The aim is to find the biaxial strain in its plane at which the band gap of NiCl2 (single layer) reaches 3.93 eV, within 0.01 eV. Calculations with PBE+U in FLEUR MaX-R8.1 are used. The calculations use structures relaxed with PBEsol. Only the settings -1.2, 0, +1.2 and +2.4 % are accessible to the calculations.

The first run, at 0 %, gives 3.83 eV. Since the value is too low and one point gives no direction, +1.2 % is tried next, giving 3.89 eV. The last two runs, joined by a straight line, point to about +2.0 %. The nearest setting, +2.4 %, gives 3.95 eV. With the target of 3.93 eV falling between the results for the neighbouring settings +1.2 % and +2.4 %, and neither within tolerance, the search ends without a match. The best available setting is +2.4 %, giving 3.95 eV. The target would be reached at about +2.0 % on a straight line between the two.

The table lists every run above in the order carried out.

| strain (%) | band gap (eV) |
|---|---|
| 0 | 3.83 |
| 1.2 | 3.89 |
| 2.4 | 3.95 |